Candidate search by elastic constant C33 across crystals that contain niobium

To find which of 11 crystals that contain niobium reaches an elastic constant C33 of 89.14 GPa (within 10.00 GPa), candidates were run one by one with SevenNet-0 in SevenNet 0.13.0.

For each candidate, the volume per atom is already known from earlier calculations:

```
candidate	structure	volume per atom (Å³)
NbRh6Mo	P-6m2	14.720
Nb2C	CdI2 type	14.325
HfNbB2	R-3m	13.379
LaNbSn2O6	R-3	15.947
LaNbInC	P6_3mc	19.728
NbCo3Rh3W	P-4m2	13.479
TiNbC	P3m1	13.698
TiNb2CN2	P-6m2	10.969
Nb2WCN2	P3m1	11.122
NbNi6Mo	P-6m2	12.089
Nb6AsC5	P-31m	12.648
```

Within crystals that contain niobium, the volume per atom and the elastic constant C33 have tended to move in opposite directions: those with a larger volume per atom mostly have a lower elastic constant C33. This informs the choice.

The first candidate is NbCo3Rh3W, and its elastic constant C33 comes out as 289.99 GPa. That is too high, so a crystal with a larger volume per atom is next: LaNbSn2O6, with a volume per atom of 15.947 Å³. It gives 89.66 GPa. The crystal meets the requirement, so no further candidates are checked. Total: two runs.